**Selection among crystals that contain bromine by density**

Calculations with PET-MAD-S 1.6 in UPET 0.3.1, performed for one candidate at a time, were used to find which of 9 crystals that contain bromine has a density of 2.877 g/cm³, within 0.070 g/cm³.

Each candidate's mean atomic mass, known in advance, appears in the table below.

```
candidate,structure,mean atomic mass (u)
KPbIBrCl,Pmmm,97.71
Cs2Rb2PBr,R-3m,91.27
Na3Li3Br2Cl4,C2/m,32.62
YTlBr4,Cmmm,102.15
K2PtBr6,Fm-3m,83.63
K2PdBrCl3,Amm2,52.98
Na4BrCl3,Pm-3m,34.78
Zn2CdBr4F2,I4/mmm,66.75
CaBrCl,Cmmm,51.81
```

Earlier results for crystals that contain bromine show that those with a higher mean atomic mass mostly have a higher density, and this trend guided the choice of candidates.

With Na3Li3Br2Cl4 as the first candidate, the density is 2.601 g/cm³. Next, CaBrCl was chosen for its higher mean atomic mass of 51.81 u, since the previous value was too low. It yields 2.773 g/cm³. From the last two results, a straight line meets the target at a mean atomic mass of roughly 63.41 u. Among those left, Zn2CdBr4F2 is nearest with 66.75 u, and its result is 4.524 g/cm³. Assuming a linear relation between the last two points, the target corresponds to a mean atomic mass of roughly 52.70 u. Among the candidates left, K2PdBrCl3 is closest at 52.98 u, and it yields 2.913 g/cm³. With this result within the tolerance, the crystal meets the target of 2.877 g/cm³, and no further candidates were examined.